I wanted to find which of 12 crystals of space group R3m has a density of 4.561 g/cm³, within 0.200 g/cm³, calculating the density for one candidate at a time with LDA in the unnamed plane-wave code.

For every candidate, the mean atomic mass was known beforehand. It is listed below.

| candidate | mean atomic mass (u) |
|---|---|
| Nb2Si3Sn2C3 | 54.35 |
| TaAsCl | 97.11 |
| Re3WTe4S4 | 115.09 |
| GeTe | 100.11 |
| In2CS | 68.43 |
| Mg3Cd5Te6Se2 | 97.41 |
| KNbO3 | 36.00 |
| GaInSb2 | 107.02 |
| MgSiN2 | 20.10 |
| MgSnN2 | 42.76 |
| ZrNbSiN | 56.56 |
| Al3Ga4InSb8 | 90.55 |

For crystals of space group R3m, earlier results show that a higher mean atomic mass mostly goes with a higher density, and I choose the next candidate on that basis.

I began with TaAsCl, whose density I calculated as 8.544 g/cm³. To bring the value down, I picked MgSiN2, with a lower mean atomic mass (20.10 u), and got 3.164 g/cm³. From a straight line through the last two results, the target lies at a mean atomic mass of about 40.10 u. The run for MgSnN2, the nearest remaining candidate at 42.76 u, gave 5.194 g/cm³. A straight line through the last two results puts the target at a mean atomic mass of about 35.69 u. Of the remaining candidates, KNbO3 comes nearest (36.00 u), and it gave 4.808 g/cm³. The search closes without a match. Judging by the guiding rule and what I have computed so far, the mean atomic mass of the wanted crystal should be between 20.10 u and 36.00 u. Among the candidates I have not yet tried, none lies in this window. The nearest value I obtained was KNbO3's, at 4.808 g/cm³.